Determination of the biaxial strain in the (001) plane at which Al2Ni9Pd (P4/mmm) attains a given maximum atomic spin moment

For Al2Ni9Pd (P4/mmm), the maximum atomic spin moment depends on the biaxial strain in the (001) plane. The aim is to find the setting that gives 0.534 μB within a tolerance of 0.005 μB, and PBE calculations in Quantum ESPRESSO 7.5 are used for this. Only a limited set of settings is available for the calculations, namely -3, -2, -1 and 0 %.

The search is begun at 0 %, where 0.556 μB is found.

The first run was made at the extreme setting, and the value obtained is too high. Only settings on one side remain, so -2 % is taken next. It gives 0.497 μB.

If the last two points are joined by a straight line, the target is met at roughly -0.7 %. At -1 %, the nearest setting that can be used, the result is 0.535 μB.

The required value, 0.534 μB, is reproduced within the tolerance, and the search is concluded.